At which share of Se replaced by Te does the mean nearest-neighbour distance of MoSe2 (single layer) reach 2.5267 Å, within 0.0060 Å? You answer this with Stillinger-Weber calculations in LAMMPS. Only the settings 0, 12.5, 62.5, 87.5 and 100 % are available for runs.

The search begins at 12.5 %, which gives 2.5439 Å.

This lies too high. To learn which way the value moves, a second run at 62.5 % follows, giving 2.6196 Å.

Drawing a straight line through the last two results puts the target near 1 %. The run at 0 %, the nearest setting, gives 2.5292 Å.

With 2.5292 Å at 0 %, the target is met, and the search ends after three runs.

The following table gathers the runs described above, in the order in which they ran.

| share replaced (%) | mean nearest-neighbour distance (Å) |
|---|---|
| 12.5 | 2.5439 |
| 62.5 | 2.6196 |
| 0 | 2.5292 |